**Search over biaxial strain in the (0001) plane for a target mean nearest-neighbour distance of Co2Cu3 (R-3m)**

At which biaxial strain in the (0001) plane does the mean nearest-neighbour distance of Co2Cu3 (R-3m) reach 2.522 Å, within 0.002 Å? MEAM calculations in LAMMPS 22 Jul 2025 are used to find out. Calculations are available only at -0.5, 0, +0.5 and +1 %.

At +0.5 %, the first calculation yields 2.536 Å. The current value is too high. It is known that stretching a crystal usually moves its atoms apart. Accordingly, -0.5 % comes next and yields 2.511 Å.

A straight line through the last two results puts the target near -0.06 %. We run the nearest available setting, 0 %, and get 2.523 Å. This meets the target within the tolerance, which ends the search.

All runs described above are listed below in the order they were made.

| strain (%) | mean nearest-neighbour distance (Å) |
|---|---|
| 0.5 | 2.536 |
| -0.5 | 2.511 |
| 0 | 2.523 |